Finding the isotropic strain at which Cu3N (Pm-3m) reaches a target minimum direct gap

We want a minimum direct gap of 0.97 eV for Cu3N (Pm-3m), within 0.02 eV. The setting to change is the isotropic strain. All runs are PBE calculations in the unnamed plane-wave code. The choice is limited to 0, +0.76, +1.54, +2.85 and +4.94 %. A run at a setting in between is not possible.

We begin with 0 % and obtain 0.75 eV. The first setting lies at the end of the range. Its value is too low. So the search continues on the one side that is left, with +1.54 %. This gives 0.88 eV.

We draw a straight line through the last two results. It meets the target near +2.61 %. We run at +2.85 %, the closest setting, and get 0.98 eV. The result lies within the tolerance of the target value. We stop.

The table below lists all runs in the order they were made.

| strain (%) | minimum direct gap (eV) |
|---|---|
| 0 | 0.75 |
| 1.54 | 0.88 |
| 2.85 | 0.98 |